## Finding a chosen Fermi velocity among crystals of space group Cmmm

Question: which of 13 crystals of space group Cmmm has a Fermi velocity of 4.102 ×10⁵ m/s, within 0.090 ×10⁵ m/s? The Fermi velocity is calculated for one candidate at a time, with PW91 in FLEUR. The crystal structures were relaxed beforehand with PBEsol.

Known mean atomic masses of the candidates:

| candidate | mean atomic mass (u) |
|---|---|
| Ag3Ru | 106.2 |
| TiVGe2 | 61.0 |
| Fe3Pd | 68.5 |
| MnCu3 | 61.4 |
| MnMo | 75.4 |
| TiTaGe2 | 93.5 |
| Co2NiPd | 70.7 |
| NbFe | 74.4 |
| MnZn3 | 62.8 |
| ZrSi | 59.7 |
| TiNbGe2 | 71.5 |
| MnAg3 | 94.6 |
| Ag3Pt | 129.7 |

Guide for the choice: in earlier results for crystals of space group Cmmm, mean atomic mass and Fermi velocity mostly rise together. Beginning with NbFe gives 4.922 ×10⁵ m/s. To bring the value down, MnZn3 is chosen (mean atomic mass 62.8 u, lower). Result: 4.059 ×10⁵ m/s. This crystal fits the target, and the search ends after two runs.